This search covers 15 crystals of three elements and looks for a band gap of 2.258 eV within 0.300 eV, using GLLB-SC as implemented in GPAW for one candidate after another. We did not relax the structures again here. They come from an earlier relaxation with PBEsol. The table below lists the mean atomic mass of each candidate, which is already known.

```
candidate     structure  mean atomic mass (u)
MgCd2Te3          I-4m2                   105
Hf2GeO6            C222                    58
TaAlO4             C2/m                    45
SnPbO3             P4mm                    75
ZnHg5Te6             P1                   153
ScAl3N4            C2/m                    23
Al2SbAs            P3m1                    63
TaAlO4          P-42_1m                    45
SiSnSe4              C2                    77
Zr3HfO8           I-42m                    48
Ga3AlN4           P-43m                    37
BaTiO3         P6_3/mmc                    47
ScAuGe     half-Heusler                   105
ZrTiO4           I4_1/a                    34
BaCdF4             R-3m                    54
```

A useful guide for crystals of three elements: in earlier results, a higher mean atomic mass mostly came with a smaller band gap. We choose candidates with this in mind.

1. Our first calculation is for BaCdF4: 7.612 eV.
2. That is too high, so next we take a crystal with a higher mean atomic mass: MgCd2Te3, whose mean atomic mass is 105 u. It gives 2.268 eV.

That is within the tolerance, so this is the crystal we were looking for.